Among 9 crystals of space group Cmmm that contain tungsten, which one has a Young's modulus equal to 231.46 GPa, to within 5.00 GPa? We answer this by calculating the Young's modulus of candidates in turn, using SevenNet-l3i5 in SevenNet.

The table below gives the volume per atom of each candidate, taken from earlier calculations.

```
candidate  volume per atom (Å³)
TaW                       17.10
NbV2W3                    15.63
NbW                       17.07
WMoSi4                    13.62
MnWMoB2                   10.63
IrWO4                     11.64
FeWMoB2                   10.53
V3WO8                     11.02
RuWMoB2                   11.29
```

Earlier results for crystals of space group Cmmm that contain tungsten show that those with a larger volume per atom mostly have a lower Young's modulus. We use this to guide the choice. The first candidate is FeWMoB2, whose Young's modulus comes out at 293.25 GPa. Since the value is too high, we choose WMoSi4, with a larger volume per atom of 13.62 Å³, and obtain 257.87 GPa. Drawing a straight line through the two most recent results, we expect the target near a volume per atom of 15.93 Å³. The closest remaining candidate is NbV2W3, at 15.63 Å³, which yields 163.75 GPa. The search closes without a result. Both the rule used to choose candidates and the values computed so far point to a volume per atom in the interval from 13.62 Å³ to 15.63 Å³, and no candidate left untested lies in it. Of the crystals examined, WMoSi4 came closest, at 257.87 GPa.